The question is which of 12 crystals of space group C2/m reaches a density of 2.89 g/cm³ to within 0.20 g/cm³. Candidates are calculated one after another with PBE+D3(BJ) in VASP 6.6.1.

Already available for all candidates is the mean atomic mass, tabulated below.

| candidate | mean atomic mass (u) |
|---|---|
| Bi4Te3 | 174.10 |
| Pt2Se3S | 109.86 |
| MgCdS10 | 38.11 |
| VSnSe2S2 | 65.29 |
| ScSbS3 | 52.58 |
| InSb2Se4Br | 94.27 |
| ZrSnN2Cl2 | 51.47 |
| ZrTiPTe2 | 85.05 |
| Hf3Te2SeS3 | 107.31 |
| TaSbF8 | 45.47 |
| Ta2PdSe4S2 | 94.26 |
| Zr2Sn3Se10 | 88.55 |

Among crystals of space group C2/m, earlier calculations indicate that a higher mean atomic mass usually goes with a higher density, and the search is guided accordingly.

Bi4Te3 is calculated first, giving a density of 8.53 g/cm³. The result exceeds the target. The next candidate therefore has a lower mean atomic mass: VSnSe2S2 (65.29 u), which gives 5.09 g/cm³. Above target. Next: MgCdS10, lower mean atomic mass (38.11 u). Result: 2.86 g/cm³. This is the crystal that was sought, and the search ends.